The aim is to find the strain along [100] under uniaxial stress at which the uniaxial stress of Al5GaAs6 (Cm) equals 0.93 GPa, within a tolerance of 0.20 GPa. The calculations use PET-OMAD-S in UPET. The set of settings at which calculations were possible is limited to -2, -1, +1 and +2 %.

At -1 %, the initial run yields -0.94 GPa. At this stage the result is too low. It is known that more stretching needs more tensile stress, and the search therefore moves to +2 %. This setting gives 1.90 GPa. A linear estimate from the last two runs places the target near +1.0 %. The closest setting that can be used is +1 %, and there the value is 0.95 GPa. With this result inside the tolerance, the search is complete after three runs.